Here the task is to pick, out of 11 crystals that contain terbium, one whose net spin moment per atom is 1.924 μB, within 0.040 μB. Each candidate is run separately with PBEsol in VASP 6.6.1.

Earlier calculations give the density of states near the Fermi level of every candidate, listed below.

```
candidate     structure  DOS within 0.2 eV of the Fermi level (states/eV per atom)
TbTe2            P4/nmm                                                      2.671
TbYNi4            F-43m                                                      1.720
TbInAu2         Heusler                                                      2.104
TbLuTe2            R-3m                                                      2.155
TbZn2Al         Heusler                                                      1.875
TbH2           fluorite                                                      3.266
TbLuMn4           F-43m                                                      2.030
LiTbPb     half-Heusler                                                      3.791
TbInCu            P-62m                                                      2.835
TbCo2Ni3           Cmmm                                                      1.770
TbNi2B2C         I4/mmm                                                      1.399
```

To pick the next candidate, it helps that earlier results for crystals that contain terbium show the net spin moment per atom mostly rising with the density of states near the Fermi level: a higher density of states near the Fermi level tends to mean a larger net spin moment per atom.

I began with TbInAu2 and got a net spin moment per atom of 1.484 μB.

The value falls short, so the choice falls on TbInCu, which has a higher density of states near the Fermi level of 2.835 states/eV per atom. It gives 2.025 μB.

Drawing a straight line through the last two points, the target sits near a density of states near the Fermi level of 2.699 states/eV per atom. The closest remaining candidate is TbTe2 at 2.671 states/eV per atom, which gives 1.943 μB.

With that, the search is over, since this crystal meets the target within tolerance.